# Matching a target density within a set of crystals that contain antimony

Using PBEsol in VASP 6.6.1, we work through 12 crystals that contain antimony, one at a time, in search of a density of 5.4 g/cm³ within 0.2 g/cm³.

Each candidate comes with a known mean atomic mass, collected in the table below.

```
candidate    structure  mean atomic mass (u)
FeSbI           Pmn2_1                 101.5
GaIn4Sb4As        R-3m                 109.1
InB2Sb2As         Imm2                  75.8
Mg3Sb2            C2/m                  63.3
Al8SbAs4PN2       Fmm2                  43.5
Pd2Sb2PBr         P2_1                  94.5
FeSbO4           I-4m2                  40.3
AlBSbAs             Pm                  58.6
Al7Sb4P3           R3m                  54.9
SbF3             Fm-3m                  44.7
Ti2CuSb3         P-4m2                  87.4
In4SbP2N           R3m                  82.1
```

The choice follows a trend from earlier results for crystals that contain antimony: where the mean atomic mass is higher, the density is mostly higher as well.

We calculate GaIn4Sb4As first and obtain 7.1 g/cm³. The result is too high. A lower mean atomic mass points to In4SbP2N, with 82.1 u, and the calculation gives 5.5 g/cm³. This crystal meets the target of 5.4 g/cm³, and the search stops.